This search goes through 9 single layers looking for an effective electron mass of 0.377 mₑ (tolerance 0.020 mₑ). Each candidate is calculated on its own, using HSE06 in VASP.

For a start, here is the band gap of each candidate from earlier calculations.

| candidate | band gap (eV) |
|---|---|
| In2Si2Te5S | 1.4 |
| InSiTeS2 | 2.3 |
| InI3 | 2.9 |
| InSiS3 | 2.9 |
| InBr3 | 4.2 |
| MgCl2 | 7.5 |
| Ge2Bi2S5 | 1.2 |
| InCl3 | 5.4 |
| Ge2Bi2Te5 | 1.3 |

Earlier results for single layers show that those with a larger band gap mostly have a larger effective electron mass, which helps pick the next candidate.

Ge2Bi2S5 goes first and gives 0.160 mₑ. That falls short. Trying a larger band gap with InSiTeS2 (2.3 eV) gives 0.522 mₑ. Drawing a straight line through the two latest points suggests a band gap near 1.9 eV. So next is In2Si2Te5S (1.4 eV): 0.364 mₑ. So this crystal is the one the search was after. Done after three runs.